**Which share of Zn replaced by Pb gives ZnO (zinc blende) the wanted lattice parameter a**

Finding the share of Zn replaced by Pb at which the lattice parameter a of ZnO (zinc blende) is 4.5903 Å, within 0.0100 Å, took several LDA calculations in CP2K, which I describe below. Bear in mind that the calculations can be set up at 0, 3.7, 6.25 and 12.5 % and at no other settings.

My starting point was 12.5 %, and the result there was 4.6283 Å.

Because the run at the end of the range already gave too high a value, the remaining candidates all lay on one side of it. Of those, 6.25 % was next, and it gave 4.5662 Å.

No setting reached the target in the end. 6.25 % and 12.5 % are neighbours among the available settings, and 4.5903 Å lies between their results, yet neither result falls within the tolerance. The closer of the two is 6.25 %, with 4.5662 Å, and a straight line between them reaches the target at about 8.7 %.